At which strain along [11-20] under uniaxial stress does the band gap of MgZnGe2O6 (R3) reach 2.878 eV, within 0.010 eV? PBEsol calculations in VASP 6.6.1 answer this. Only -2.4, -1.2, 0, +1.2 and +2.4 % are available as settings for the runs.

The first run, at 0 %, gives 2.937 eV. The value exceeds the target. To find the direction, a second run is made at +1.2 %. It gives 2.872 eV. The result is close enough to 2.878 eV, and the search ends here. Exactly 2.878 eV would require about +1.09 %, by interpolation between the runs.